# Reaching a wanted volume per atom in TiMoC (P3m1): a scan of the strain along [0001] under uniaxial stress

Calculations with PBEsol in GPAW 26.7.0 are used to find the strain along [0001] under uniaxial stress at which TiMoC (P3m1) has a volume per atom of 12.34 Å³, to within 0.01 Å³. At settings other than -0.5, 0, +0.5 and +1 %, no runs could be done.

The search begins at 0 %, and the result there is 12.30 Å³. Up to this point the value was too low. It is known that stretching a crystal usually gives it more volume, so the search moved to +1 % and obtained 12.38 Å³. From a straight line through the last two runs, the target should be reached near +0.50 %. The run at +0.5 %, the nearest available setting, gives 12.34 Å³. This meets the target within the tolerance, which ended the search.